At which pressure does Zr2Hf2SeS7 (Cm) reach a density of 5.769 g/cm³, within 0.070 g/cm³? I worked this out with SG4 calculations in VASP 6.6.1. Runs are possible at 0, 2, 4 and 8 GPa and at no setting in between.

At 0 GPa, the first result was 5.158 g/cm³. With the current value too low, and given that pressure raises the density, the sensible next step was 2 GPa. It produced 5.385 g/cm³.

From a linear estimate through the last two runs, the target should be at about 5.4 GPa. At 4 GPa, the nearest available setting, the result was 5.597 g/cm³. Still short of the target after a step the right way, I tried 8 GPa, which gave 5.946 g/cm³. Neither of the adjacent settings 4 GPa and 8 GPa gets within the tolerance, although 5.769 g/cm³ lies between what they give. The best of them is 4 GPa, with 5.597 g/cm³. By linear interpolation the target would be reached at about 6.0 GPa, which is not one of the available settings.

Below is a table of all the runs described above, in the order I made them.

```
pressure (GPa)	density (g/cm³)
0	5.158
2	5.385
4	5.597
8	5.946
```